At what biaxial strain in the (001) plane does the mean nearest-neighbour distance of SiC (I-4m2) reach 1.811 Å, to within 0.001 Å? We answer this with calculations using PBEsol in VASP. We can carry out runs at -2, -1, 0, +1 and +2 % and at no other settings.

The search opens with a run at 0 %, which gives 1.813 Å.

So far the value is too high. Physics gives a clear hint here: stretching a crystal usually moves its atoms apart. Following that hint, we move to -1 % and obtain 1.806 Å.

The target of 1.811 Å lies between the results for -1 % and 0 %, two neighbouring settings, but neither result is within the tolerance. The closer of the two is 0 %, with 1.813 Å. A straight line between the two results reaches the target at about -0.3 %.